# Width of the top valence band of CsPbBr3 (cubic perovskite) versus pressure: search for a target value

We search for the pressure that brings the width of the top valence band of CsPbBr3 (cubic perovskite) to 2.89 eV, within 0.09 eV, using PBE calculations in the unnamed plane-wave code. Only the settings 0, 0.3, 5 and 7.5 GPa are accessible to the calculations.

The run at 0 GPa comes first and gives 1.66 eV. With the value of the first run too low at the extreme setting, the search can proceed in one direction only. It continues with 0.3 GPa, giving 1.76 eV. The last two runs, joined by a straight line, point to about 3.69 GPa. The nearest setting, 5 GPa, gives 2.91 eV. The result meets the target of 2.89 eV within tolerance, so the search stops here, after three runs.